We determine the biaxial strain in the (001) plane for which the band gap of Si3SnO8 (P2/m) equals 2.91 eV within 0.02 eV, and we do so by running PBEsol calculations in VASP. Our runs are limited to the settings -1.6, -0.8, 0, +0.8 and +1.6 %.

At 0 %, our first run yields 2.98 eV.

Because the result is too high and one run gives no direction, we add a run at +0.8 %, which yields 2.90 eV.

This meets the target of 2.91 eV within the tolerance, and the search finishes after two runs.

If we interpolate between the runs, we find that exactly 2.91 eV lies at about +0.700 %.